For Cs2SnI6 (Fm-3m), the aim was to find the biaxial strain in the (001) plane at which the density reaches 5.313 g/cm³, to within 0.007 g/cm³. The calculations were made with WC in SIESTA 5.4.2. Please keep in mind that the runs are restricted to -3, -2, -1 and 0 %.

The starting point was -2 %, where the result was 5.259 g/cm³. It is known that stretching a crystal usually lowers its density. As the value was too low, the next run used -3 %, and the result was 5.315 g/cm³. As this is within the tolerance, no further runs were needed. The search took two runs in total.